### Volume per atom of ZrPtGe (half-Heusler) as a function of biaxial strain in the (001) plane

At which biaxial strain in the (001) plane does the volume per atom of ZrPtGe (half-Heusler) equal 18.5 Å³, within 0.1 Å³? PBEsol calculations in VASP 6.6.1 are used to answer this. Runs are available at -4.5, -3, -1.5 and 0 % and at no intermediate or further settings.

The first calculation is done at 0 % and gives 19.2 Å³. Because stretching a crystal usually gives it more volume, a value that is too high indicates which side to search. The next setting was -1.5 %, and the result was 19.0 Å³. Drawing a straight line through the last two points puts the target near -5.3 %. The run at -4.5 %, the nearest available setting, gives 18.5 Å³. This is sufficiently close to the target of 18.5 Å³, so the search ends after three runs.